**Adjusting the biaxial strain in the (11-20) plane to set the in-plane stress of TiSn3S8 (R-3m)**

We look for the biaxial strain in the (11-20) plane that brings the in-plane stress of TiSn3S8 (R-3m) to -2.051 GPa, with a tolerance of 0.200 GPa. The calculations use r2SCAN as implemented in VASP. We can run calculations at -2, -1, +1 and +2 %, and at no other settings.

At +1 %, the starting point, the result is 0.981 GPa.

It is well established that more stretching needs more tensile stress. With the current value too high, the sensible next choice is -2 %, and it yields -2.108 GPa.

That is within the tolerance, so the search stops here.